The question is which share of Na replaced by Li gives NaI (rock salt) a density of 3.872 g/cm³, with a tolerance of 0.030 g/cm³. PET-OMAD-S calculations in UPET 0.3.1 settle it. The choice is limited to 0, 25, 75 and 100 %, since calculations are possible at these settings and at no others.

The search begins at 75 %, with a result of 4.134 g/cm³. Since the result is too high and a single run says nothing about direction, 0 % is tried next. The result is 3.783 g/cm³. The last two runs, joined by a straight line, point to about 19 %. At 25 %, the nearest available setting, the result is 3.874 g/cm³. That result is within the tolerance, and the search stops after three runs.